Screening crystals that contain caesium for a target volume per atom

Target: a volume per atom of 24.868 Å³, within 0.700 Å³, among 8 crystals that contain caesium. Each candidate is calculated in turn using PBEsol in GPAW.

Each candidate's mean atomic mass is known in advance:

```json
[
  {"candidate": "CsInCl3", "structure": "cubic perovskite", "mean atomic mass (u)": 70.8},
  {"candidate": "CsKH2F4", "structure": "I422", "mean atomic mass (u)": 31.3},
  {"candidate": "Cs4CdNi3F12", "structure": "R-3m", "mean atomic mass (u)": 52.4},
  {"candidate": "Cs2Zn3GeAs4", "structure": "C222", "mean atomic mass (u)": 83.4},
  {"candidate": "Cs2KAgF6", "structure": "Fm-3m", "mean atomic mass (u)": 52.7},
  {"candidate": "Cs2SnI5Cl", "structure": "I4mm", "mean atomic mass (u)": 117.2},
  {"candidate": "CsLuC2O6", "structure": "C2/c", "mean atomic mass (u)": 42.8},
  {"candidate": "Cs2SnPbCl6", "structure": "P4/m", "mean atomic mass (u)": 80.4}
]
```

Earlier results for crystals that contain caesium show that those with a higher mean atomic mass mostly have a larger volume per atom, which guides the choice.

The first candidate is CsKH2F4, with a volume per atom of 16.106 Å³.

As the value is below the target, Cs2KAgF6 is chosen next for its higher mean atomic mass of 52.7 u. It yields 19.250 Å³.

A straight line through the last two results puts the target at a mean atomic mass of about 90.9 u. Of those left, Cs2Zn3GeAs4 comes nearest (83.4 u) and gives 25.227 Å³.

The search ends with this crystal, which meets the target after three runs.